Choice of the share of Se replaced by Sb for a given lattice parameter c of TeSe5 (P1)

The aim is to find the share of Se replaced by Sb at which TeSe5 (P1) has a lattice parameter c of 6.6356 Å, to within 0.0030 Å. Calculations use PBEsol in VASP. The choice of setting is limited to 0, 4, 10 and 20 %.

The first run, at 4 %, gives 6.6437 Å. The value is too high, and the direction is not yet known. A run at 20 % gives 6.4783 Å. The target is bracketed by 4 % and 20 %. A run at 10 %, in between, gives 6.6354 Å. This is within the tolerance, so the search ends. An interpolation between runs puts the exact value of 6.6356 Å at about 9.86 %.

Table of all runs, in the order carried out:

```
share replaced (%)	c (Å)
4	6.6437
20	6.4783
10	6.6354
```